### Target band gap within crystals of space group I-4m2

Calculations with PBE in Quantum ESPRESSO, one candidate at a time, look for a band gap of 1.08 eV within 0.05 eV among 11 crystals of space group I-4m2.

Already known mean atomic mass per candidate:

```json
[
  {"candidate": "BaNiCuSb2", "mean atomic mass (u)": 100.62},
  {"candidate": "NbBiO4", "mean atomic mass (u)": 60.98},
  {"candidate": "AlGa2As3", "mean atomic mass (u)": 65.20},
  {"candidate": "HfNiIrSi2", "mean atomic mass (u)": 97.11},
  {"candidate": "Zn5Se3S2", "mean atomic mass (u)": 62.79},
  {"candidate": "Cd3Te2S", "mean atomic mass (u)": 104.08},
  {"candidate": "BaNiCuAs2", "mean atomic mass (u)": 81.88},
  {"candidate": "B3PN2", "mean atomic mass (u)": 15.24},
  {"candidate": "BaNiCuP2", "mean atomic mass (u)": 64.30},
  {"candidate": "In5AsP4", "mean atomic mass (u)": 77.29},
  {"candidate": "AlGa2As2P", "mean atomic mass (u)": 57.87}
]
```

Among crystals of space group I-4m2, those with a higher mean atomic mass have mostly had a smaller band gap in earlier results, which guides the search.

For AlGa2As3, the first candidate, band gap is 0.63 eV. Below the target, so a lower mean atomic mass is tried next. AlGa2As2P, at 57.87 u, gives 1.08 eV. Close enough to 1.08 eV, so this is the crystal sought.